The question here is at which biaxial strain in the (001) plane the mean nearest-neighbour distance of Ge4Te2SeS (Pm) reaches 2.618 Å, within 0.001 Å, and calculations with rev-vdW-DF2 in VASP 6.6.1 are used to answer it. It should be kept in mind that the available settings are restricted to -2.4, -1.6, -0.8 and 0 %, and no calculation can be performed between or beyond them.

The search opens with a run at -1.6 %, which gives 2.622 Å. It is known that stretching a crystal usually moves its atoms apart. With the current value too high, this fixes the side on which the search must continue, and the run with -2.4 % returned 2.618 Å. This lies within the tolerance, and the search ends here.